**Finding a crystal with a target Young's modulus among crystals of space group Pmm2 that contain tin**

The task: find, among 12 crystals of space group Pmm2 that contain tin, a crystal whose Young's modulus comes within 4.0 GPa of 60.0 GPa. UPET 0.3.1 computes one candidate after the other with PET-OMat-S.

Each candidate's volume per atom comes from earlier calculations and appears in the table below.

```
candidate,volume per atom (Å³)
Cu3Ag3Sn2,17.1
Ni3Cu2AgSn2,14.4
CaLaSn5Pb,28.1
Co3Ni3Sn2,13.0
Co5CuSn2,13.2
Ni2Cu3AgSn2,14.7
Ni3Pd3Sn2,14.8
CoCuPdSn,14.7
Si3Sn4Pb,30.6
NiCu2Ag3Sn2,16.7
V2GeSnH2,11.7
Si2GeSn,24.7
```

Earlier results for crystals of space group Pmm2 that contain tin show that those with a larger volume per atom mostly have a lower Young's modulus. This trend guides the choice of candidates. Ni2Cu3AgSn2 goes first, with a Young's modulus of 85.4 GPa. Since the value lies above the target, we choose Cu3Ag3Sn2 for its larger volume per atom, 17.1 Å³. Its result is 47.4 GPa. A straight line through the last two results puts the target at a volume per atom of about 16.3 Å³. Of the remaining candidates, NiCu2Ag3Sn2 comes nearest with 16.7 Å³, and it gives 68.0 GPa. Here the trail runs out. To reach 60.0 GPa, the crystal should have a volume per atom between 16.7 Å³ and 17.1 Å³, judging by the results so far and the rule that steers the search. None of the remaining candidates lies in that range. The nearest result comes from NiCu2Ag3Sn2, which reaches 68.0 GPa.